Searching crystals of space group P4/mmm for a given Drude plasma energy

Among 10 crystals of space group P4/mmm, which one has a Drude plasma energy of 5.48 eV, within 0.10 eV? I find out with PBEsol calculations in the unnamed code, one crystal at a time. The table below lists the Fermi velocity of each candidate, taken from earlier calculations.

| candidate | mean Fermi velocity (×10⁵ m/s) |
|---|---|
| Al2Ru | 8.18 |
| ZnPd | 10.89 |
| NbW3 | 7.89 |
| CuIr2W | 5.32 |
| Nb2CN | 8.34 |
| AgAu | 11.82 |
| TiTa2Al | 2.92 |
| Ti2NiW | 3.32 |
| HfTaC2 | 7.99 |
| Zn3Ni | 6.60 |

I choose the candidates using a trend from earlier results: among crystals of space group P4/mmm, the Drude plasma energy is mostly higher where the Fermi velocity is higher. For Zn3Ni, the first candidate, I get a Drude plasma energy of 7.31 eV. I need a lower value, so I go to a crystal with a lower Fermi velocity. For TiTa2Al, with 2.92 ×10⁵ m/s, I get 4.58 eV. The last two results, joined by a straight line, point to a Fermi velocity of about 4.13 ×10⁵ m/s. I pick Ti2NiW, the nearest remaining candidate with 3.32 ×10⁵ m/s, which gives 4.80 eV. Too low. The next candidate should have a higher Fermi velocity, so I pick CuIr2W (5.32 ×10⁵ m/s), which gives 7.31 eV. At this point I have to report that the search found nothing. From the rule I followed and the results collected, the Fermi velocity of the wanted crystal should lie between 3.32 ×10⁵ m/s and 5.32 ×10⁵ m/s. No candidate still on my list has a Fermi velocity in that range. For comparison, the closest result was Ti2NiW's, 4.80 eV.